Question: which of 9 crystals that contain phosphorus has a minimum optical phonon frequency of 46.09 cm⁻¹, within 4.00 cm⁻¹? The minimum optical phonon frequency is calculated for one candidate at a time, with PBE in SIESTA. Known volume per atom values for the candidates, from earlier calculations:

| candidate | volume per atom (Å³) |
|---|---|
| In2PN (P3m1) | 21.4 |
| AlGa2SbP2 (P3m1) | 24.0 |
| AlInAsP (Pmm2) | 25.2 |
| Al2PN (P3m1) | 15.4 |
| B2PN (P3m1) | 9.0 |
| Cu3BiP (Pmm2) | 18.6 |
| Li3P (P6_3/mmc) | 15.1 |
| Ga2PN (P3m1) | 16.4 |
| W3P2C (R32) | 13.4 |

Among crystals that contain phosphorus, a larger volume per atom mostly goes with a lower minimum optical phonon frequency, according to earlier results. The choice follows this.

First candidate: W3P2C, with a minimum optical phonon frequency of 121.54 cm⁻¹.

To bring the value down, Cu3BiP is chosen (volume per atom 18.6 Å³, larger). Result: 49.61 cm⁻¹.

That matches. Search done after two runs.